**Volume per atom of W (bcc) as a function of biaxial strain in the (110) plane**

The aim was to find the biaxial strain in the (110) plane at which the volume per atom of W (bcc) reached 15.671 Å³, within 0.020 Å³. This was answered with PBEsol calculations in the unnamed plane-wave code. The set of settings was fixed in advance at 0, +0.75, +1.5 and +2.25 %, so runs could be made at these values only.

At +2.25 %, the first run gave 16.087 Å³.

So far the value had been too high. It is known that stretching a crystal usually gives it more volume. On that basis +0.75 % was chosen next, and it gave 15.808 Å³.

A linear estimate from the last two runs put the target at about +0.01 %. The run was made at 0 %, the nearest available, and gave 15.674 Å³.

With this the target was reached within the tolerance. The search took three runs in total.

The table below records every run in the order in which it was carried out.

\begin{tabular}{lr}
\hline
strain (\%) & volume per atom (Å³) \\
\hline
2.25 & 16.087 \\
0.75 & 15.808 \\
0 & 15.674 \\
\hline
\end{tabular}